**Screening films with (100) faces for a chosen ionisation energy**

This section searches 10 films with (100) faces for an ionisation energy of 5.24 eV, within 0.06 eV. Each candidate is calculated in turn with PBEsol in VASP.

The table shows the mean nearest-neighbour distance for each candidate. These values were obtained in earlier calculations.

| candidate | crystal structure | film | mean nearest-neighbour distance (Å) |
|---|---|---|---|
| Al2InP3(100) | Imm2 | 7.9 Å | 2.370 |
| GaAlN2(100) | Pmn2_1 | 4.7 Å | 1.840 |
| Zn3TeSeS(100) | Imm2 | 6.1 Å | 2.381 |
| NaInTeSe(100) | C2/m | 12.0 Å | 2.798 |
| BaTa2O6(100) | Pbam | 6.1 Å | 1.988 |
| Ga3InO6(100) | – | 12 Å, In at the surface | 1.880 |
| ZrTiO4(100) | C2/m | 15.2 Å | 1.963 |
| Si2CN4(100) | Aea2 | 11.0 Å | 1.483 |
| Ga2InAs2P(100) | Imm2 | 8.1 Å | 2.425 |
| AlIn2As3(100) | Imm2 | 6.3 Å | 2.519 |

The choice of candidates is guided by earlier results. For films with (100) faces, those with a larger mean nearest-neighbour distance mostly have a lower ionisation energy.

The search starts with ZrTiO4(100). The result is 6.04 eV. This is above the target. The next crystal is Ga2InAs2P(100), whose mean nearest-neighbour distance of 2.425 Å is larger. It gives 5.01 eV. The last two results define a straight line. It reaches the target at a mean nearest-neighbour distance of about 2.322 Å. Al2InP3(100) is nearest among those left, at 2.370 Å, and it gives 5.62 eV. The value is above the target. The next candidate should have a larger mean nearest-neighbour distance. Zn3TeSeS(100) has 2.381 Å, and it gives 5.25 eV. This value is close enough to the target. No further crystal is checked.